# Target minimum direct gap search in crystals of four elements

Goal: among 11 crystals of four elements, find one with a minimum direct gap of 1.701 eV within 0.100 eV. Each candidate is calculated in turn with PBE using VASP 6.6.1.

The formation energy of each candidate is known from earlier calculations, as listed below.

```
candidate   structure  formation energy (eV/atom)
Mg5TeSe2S2        R3m                      -1.210
Rb2SrPbBr6     P2_1/c                      -1.736
Y3Sc4AlN8          Pm                      -1.648
CsBaI2Cl       P4/mmm                      -1.944
CaSn2PbO6       I-42m                      -1.782
Ge5Te3SeS        I4mm                      -0.100
Mg3ZnSe2S2     I4/mmm                      -1.090
Ba2SiN2Cl2       C2/m                      -1.369
ZrHfTi2O8        Amm2                      -3.151
Ag3Bi2SbS6      P-3m1                      -0.199
YAlBN3           P2_1                      -1.198
```

Guiding the choice is a trend from earlier results for crystals of four elements: those with a higher formation energy mostly have a smaller minimum direct gap.

The first candidate is Ge5Te3SeS, and its minimum direct gap comes out as 0.389 eV. Since the result falls short of the target, Mg3ZnSe2S2 follows, with a lower formation energy of -1.090 eV/atom, and yields 1.202 eV. Linear estimate: a formation energy near -1.698 eV/atom. The closest remaining candidate is Rb2SrPbBr6 at -1.736 eV/atom, which yields 2.658 eV. From the last two results, a straight line points to a formation energy near -1.311 eV/atom. Running Ba2SiN2Cl2, at -1.369 eV/atom, gives 2.947 eV. Contrary to the rule of thumb, Ba2SiN2Cl2 takes the result away from the target, showing that formation energy is not the whole story. Searching continues. With the value too high, YAlBN3 is tried next for its higher formation energy of -1.198 eV/atom. Result: 1.734 eV. The search ends here, after five runs: this crystal meets the target, 1.701 eV.